### Searching crystals that contain phosphorus for a given Young's modulus

This section searches 13 crystals that contain phosphorus for a Young's modulus of 230.83 GPa, with a tolerance of 5.00 GPa. We compute the Young's modulus of one candidate after another with MACE-MPA-0 in MACE. The starting point is the volume per atom of each candidate, which earlier calculations supply as follows.

```
candidate,structure,volume per atom (Å³)
Al8SbP7,R3m,21.592
AlB5As2P4,Cm,13.537
BiPO5,Cc,14.593
GaB2PN2,I-4m2,9.581
TaNb7P8,P2/m,16.328
Al3As2PO12,C2,14.528
Al3AsP2,I-4m2,21.495
B4SbAsP2,Cm,13.859
Y3Sb2P,Immm,27.448
TaNbP2O10,P4mm,12.505
AlGaBP3,Imm2,17.492
Al4AsP3,Amm2,21.268
Mg2PbP2,P-4m2,22.064
```

The choice of the next candidate follows a trend seen in earlier results for crystals that contain phosphorus: a larger volume per atom mostly comes with a lower Young's modulus.

We take Mg2PbP2 first and obtain a Young's modulus of 36.28 GPa. Since the result falls short of the target, the next candidate has a smaller volume per atom. We take GaB2PN2 (9.581 Å³) and find 230.89 GPa. With this crystal the search reaches its goal. It takes two runs in all.